## SrSnPb2 (P4/mmm): setting the volume per atom by means of pressure

The pressure is varied until the volume per atom of SrSnPb2 (P4/mmm) equals 30.31 Å³ to within 0.05 Å³. Each run is a calculation with PET-MAD-S 1.6 in UPET 0.3.1. Runs can be carried out at 0, 0.5, 1 and 1.5 GPa only.

A first calculation is carried out at 0 GPa. It gives 30.66 Å³. With the value too high, the relation that pressure lowers the volume per atom determines the side on which to continue. The run at 1 GPa returns 29.92 Å³. Fitting a straight line to the two most recent runs gives an estimate of about 0.47 GPa. The nearest setting that can be used is 0.5 GPa, where the result is 30.28 Å³. This is sufficiently close to 30.31 Å³, and the search concludes at this point.

For reference, all runs described above are summarised below in chronological order.

```
pressure (GPa)  volume per atom (Å³)
0                              30.66
1                              29.92
0.5                            30.28
```